Our aim is a bulk modulus of 148.44 GPa for MgZnAl4O8 (F-43m), within 2.00 GPa. The setting to vary is the share of Al replaced by Sc, and each run is a SevenNet-l3i5 calculation in SevenNet 0.13.0. Runs can be done at 25, 50, 75 and 100 %, but not at any setting in between or beyond.

The search begins at 25 %, with a result of 173.84 GPa.

The value from the first run, taken at one end of the settings, is too high. Settings on one side are all that is left to try. Next comes 50 %, giving 161.11 GPa.

Drawing a straight line through the last two points puts the target near 75 %, so we run at 75 %, the closest setting available, and get 148.56 GPa.

This lies within the tolerance, and we stop here after three runs.

For reference, here are all the runs in the order they were carried out.

```
share replaced (%),bulk modulus (GPa)
25,173.84
50,161.11
75,148.56
```